**Selecting a crystal by elastic constant C11 among elemental crystals**

Among 14 elemental crystals, a crystal with an elastic constant C11 of 57 GPa, within 10 GPa, is sought. Each elastic constant C11 comes from a SevenNet-0 calculation in SevenNet, done one candidate after another. Each candidate's volume per atom, known from earlier calculations, is given in the following table.

```
candidate     volume per atom (Å³)
C (diamond)                  5.693
Co (fcc)                    10.925
Ti (bcc)                    17.196
Si (diamond)                20.382
Al (hcp)                    16.457
Ni (hcp)                    10.795
Sc (bcc)                    24.828
Ge (diamond)                23.770
In (fcc)                    27.659
Au (fcc)                    18.144
Rh (fcc)                    14.256
Ta (bcc)                    18.303
Ag (bcc)                    18.103
Ca (bcc)                    41.558
```

Earlier results for elemental crystals show that those with a larger volume per atom mostly have a lower elastic constant C11, and this guides the choice. For the first candidate, Si, the result is 155 GPa. Too high. Next comes Sc, whose volume per atom is larger at 24.828 Å³, and it gives 39 GPa. Drawing a straight line through the last two results points to a volume per atom of about 24.138 Å³. Ge, with 23.770 Å³, is nearest among those left and gives 61 GPa. That value lies within the tolerance, and the search among crystals ends here after three runs.